In-plane Young's modulus of single layers that contain oxygen: search for a target value

Calculations with PET-OMAD-S in UPET determine the in-plane Young's modulus of 9 single layers that contain oxygen, one at a time, until one comes to 104.7 N/m, within 5.0 N/m.

The following values of mean nearest-neighbour distance come from earlier calculations on the candidates.

| candidate | mean nearest-neighbour distance (Å) |
|---|---|
| HfO2 | 2.089 |
| Cu2SO4 | 1.590 |
| WO2 | 2.035 |
| CuO | 1.921 |
| MgTiO3 | 1.908 |
| TiGeO3 | 1.944 |
| SnO2 | 2.102 |
| Au2SO4 | 1.649 |
| PtO2 | 2.026 |

The choice among single layers that contain oxygen is guided by earlier results. Within single layers that contain oxygen, a larger mean nearest-neighbour distance mostly comes with a higher in-plane Young's modulus. The first candidate is CuO, with an in-plane Young's modulus of 149.8 N/m. This is too high, so a crystal with a smaller mean nearest-neighbour distance is next: MgTiO3, at 1.908 Å. It gives 101.3 N/m. This crystal satisfies the target, and no further candidates are needed.